# Selection by minimum direct gap among crystals that contain chlorine

Target for this search: a minimum direct gap of 3.29 eV, within 0.20 eV, among 9 crystals that contain chlorine. The candidates are calculated one by one with HSE06@PBE in GPAW 26.7.0. The crystal structures were relaxed beforehand with PBE. The candidates and their known values of the mean atomic mass are listed below.

| candidate | structure | mean atomic mass (u) |
|---|---|---|
| MgZnCl4 | Cmmm | 38.6 |
| CsTlPtBr3Cl3 | R3m | 97.6 |
| SrPb2Cl6 | I4/mmm | 79.4 |
| Ag2BrCl | R-3m | 82.8 |
| Cs2Au2Br5Cl | Fmm2 | 109.5 |
| CsKICl | R3m | 83.6 |
| LiCl | rock salt | 21.2 |
| RbKCl2 | P4/mmm | 48.9 |
| Ag2BrCl | P4/nmm | 82.8 |

Earlier results for crystals that contain chlorine show that those with a higher mean atomic mass mostly have a smaller minimum direct gap. This trend guides the choice of candidates here.

First, Cs2Au2Br5Cl was calculated, giving 1.33 eV.

Too low. Following the rule of thumb, SrPb2Cl6 was chosen next for its lower mean atomic mass of 79.4 u, and it gave 3.27 eV.

The result matches the target of 3.29 eV, so this is the crystal that was looked for. The search took two runs.